The thickness of a film with (100) faces giving a surface energy of 1.34 J/m² ± 0.01 J/m² for Si3GeC2 (I-4m2) is sought. Runs are made with PBEsol in VASP 6.6.1. Runs are possible only at the following settings: 4.9, 6.5, 8.1 and 9.8 Å.

A first run at 9.8 Å gives 1.18 J/m². The first run was made at an end of the available range and gave a value that was too low, so only settings on one side remain. 8.1 Å was run next and gave 1.35 J/m². The value is within the tolerance, and the search was stopped here, after two runs.